### Finding the biaxial strain in the (001) plane at which Fe (I4/mmm) reaches a target density

Here the task is to find which biaxial strain in the (001) plane gives Fe (I4/mmm) a density of 8.17 g/cm³, within 0.01 g/cm³, and r2SCAN calculations in VASP 6.6.1 do the work. What we have to work with is a fixed set of settings, namely -1.5, -1, -0.5 and 0 %.

The first run is at 0 %, and it comes out at 8.11 g/cm³.

The value so far is too low, and since stretching a crystal usually lowers its density, the next setting to try is -0.5 %, which gives 8.17 g/cm³.

That result is within the tolerance, and the search ends.